Among 14 point defects in crystals that contain platinum, one was sought whose substitution energy came to 3.4 eV, to within 0.1 eV. The candidates were calculated one by one with r2SCAN, using the unnamed code.

Earlier calculations had already given the change in volume per atom for every candidate. These values are collected below.

| candidate | crystal structure | defect | change in volume (%) |
|---|---|---|---|
| HgPt5P | P4/mmm | Au-doped, cell of 28 atoms | 0.46 |
| Zr3TiPt4Si4 | Pm | Pd-doped, cell of 24 atoms | 0.01 |
| AlPt3 | I4/mcm | Pb-doped, cell of 32 atoms | 2.04 |
| Al4CuPt | R-3m | Cd-doped, cell of 24 atoms | 1.75 |
| In2Pt | antifluorite | Ge-doped, cell of 24 atoms | -1.12 |
| Pt2Bi2O7 | Fd-3m | Ga-doped, cell of 44 atoms | -0.81 |
| Ca2PtO4 | Pbam | N-doped, cell of 28 atoms | 0.24 |
| Al2NiPt | I4/mmm | Au-doped, cell of 32 atoms | 0.76 |
| PtMo3 | Pm-3n | Au-doped, cell of 32 atoms | 0.31 |
| Pt3Ru2 | R-3m | Ag-doped, cell of 35 atoms | 0.25 |
| YPt2Ge2 | Cmme | Zn-doped, cell of 30 atoms | -0.15 |
| InPt7 | Fm-3m | Ge-doped, cell of 32 atoms | -0.71 |
| NiPtIr2Si4 | Pm | Al-doped, cell of 32 atoms | 0.35 |
| CoPtSi4 | R-3m | Al-doped, cell of 24 atoms | 4.47 |

Earlier results for point defects in crystals that contain platinum had shown that those with a larger change in volume per atom mostly had a higher substitution energy, and this guided the choice. The first candidate was Pd-doped Zr3TiPt4Si4, whose substitution energy came out at 0.5 eV. Since the result was too low, the search moved to Cd-doped Al4CuPt, a crystal with a larger change in volume per atom of 1.75 %. Its value was 1.3 eV. As the value was below the target, Al-doped CoPtSi4 was calculated next, having a larger change in volume per atom, 4.47 %. It gave 3.4 eV. This result met the target of 3.4 eV within the tolerance, so the crystal sought had been identified after three runs.